Using VASP 6.6.1 with PBEsol, we search for the biaxial strain in the (110) plane at which the volume per atom of W3MoO12 (I4mm) comes to 14.092 Å³ within 0.030 Å³. We can run calculations at -2, -1, 0, +1 and +2 %, and at no other settings.

Our first run is at 0 % and gives 13.936 Å³. It is well established that stretching a crystal usually gives it more volume. With the current value too low, the sensible next choice is +2 %, and it yields 14.265 Å³.

A linear estimate from the last two results puts the target near +0.9 %. We therefore run at +1 %, the closest available setting, and obtain 14.098 Å³. The result falls within the tolerance, which completes the search in three runs.

The table below lists all of these runs in the order in which they were made.

```
strain (%)  volume per atom (Å³)
0                         13.936
2                         14.265
1                         14.098
```